The goal is a mean nearest-neighbour distance of 2.4508 Å for ZnSe (zinc blende), within 0.0020 Å. We vary the biaxial strain in the (001) plane and calculate with r2SCAN in GPAW 26.7.0. Calculations are available only at -3, -1.5, 0, +1.5 and +3 %.

Run one uses 0 % and gives 2.4467 Å.

The value so far is too low. Since stretching a crystal usually moves its atoms apart, the next run uses +3 %. It gives 2.4674 Å.

The target lies between the results at 0 % and +3 %. The next run, at +1.5 %, gives 2.4569 Å.

No setting meets the tolerance. The target of 2.4508 Å lies between the results for 0 % and +1.5 %, two neighbouring settings. The closer one is 0 %, with 2.4467 Å. A straight line between the two results reaches the target near +0.6 %.